**Searching crystals that contain tellurium for a given shear modulus**

Our target is a shear modulus of 44.8 GPa, within 0.9 GPa, among 10 crystals that contain tellurium. The shear modulus is calculated one crystal at a time with AM05 in SIESTA. For reference, these are the volumes per atom of the candidates from earlier calculations.

```
candidate   structure  volume per atom (Å³)
Mg2GaAgTe4      I-42m                32.187
TlBiTeSe         C2/m                32.218
CaIn2Te4          I-4                35.348
NaLiHgTe2       P-4m2                30.098
Na2Cd3Te4       P-43m                33.651
CdTe         wurtzite                35.191
ReTeS           F-43m                21.258
GaCuBTe4          I-4                25.935
NbCu3Te4        P-43m                26.153
SnTe        rock salt                31.900
```

Earlier results give a guide for crystals that contain tellurium: when the volume per atom is larger, the shear modulus is mostly lower.

The first candidate is CdTe, and its shear modulus comes out as 12.5 GPa. Below the target, so we choose ReTeS, whose volume per atom of 21.258 Å³ is smaller, and obtain 45.4 GPa. So this is the crystal we wanted, and the search ends here.